Screening crystals of three elements for a target minimum direct gap

Among 10 crystals of three elements, a crystal is sought whose minimum direct gap lies within 0.10 eV of 2.24 eV. The minimum direct gap is obtained candidate by candidate from PBE calculations in GPAW. Structural relaxation had been carried out in advance with PBEsol, and the resulting geometries were used as given.

The mean atomic mass of each candidate is already known and is listed in the following table.

| candidate | structure | mean atomic mass (u) |
|---|---|---|
| CaMg3H8 | Immm | 10.09 |
| NaInO2 | R-3m | 42.45 |
| CeSO | half-Heusler | 62.73 |
| TiSi3O8 | Cmmm | 21.68 |
| Mg2SeS | P3m1 | 39.91 |
| SrSi6N8 | Imm2 | 24.55 |
| Cr2WSi6 | C222 | 50.70 |
| Y3TaO7 | Cmme | 50.88 |
| LiScO2 | P4_12_12 | 20.97 |
| K2TiF6 | P-3m1 | 26.67 |

For crystals of three elements, a higher mean atomic mass has mostly been accompanied by a smaller minimum direct gap in earlier results. This relation is used to direct the search. The search started from SrSi6N8, for which the calculated minimum direct gap is 3.61 eV. As the value is too high, the search moved to a higher mean atomic mass, taking Mg2SeS (39.91 u). The outcome was 2.72 eV. The last two results, taken on a straight line, point to a mean atomic mass of approximately 48.19 u. This is best matched among the remaining crystals by Cr2WSi6, with 50.70 u. The result was 0.44 eV. A linear estimate from the last two results suggests a mean atomic mass of roughly 42.18 u. The closest remaining candidate is NaInO2, with 42.45 u, whose calculation yielded 2.17 eV. This identifies the crystal sought, and no further candidates need to be examined.